## The electron affinity of HgCdTe2 (P3m1) as a function of the thickness of a film with (11-20) faces

The question is this. At which thickness of a film with (11-20) faces does the electron affinity of HgCdTe2 (P3m1) reach 3.229 eV, within 0.050 eV? Calculations with PBEsol in GPAW with local orbitals will answer it. Each structure had first been relaxed with a different method, r2SCAN. The choice of setting is limited. A run can be made at 4.6, 6.9, 9.2 and 11.5 Å only.

The first setting is 11.5 Å. It gives 4.193 eV. The value from the first run is too high. That run used the outermost setting, so nothing lies further in that direction. We therefore turn to 6.9 Å, and obtain 3.849 eV. The last step went the right way, but not far enough. The next run is at 4.6 Å, further on. It gives 3.248 eV. This is within the tolerance. No further run is needed.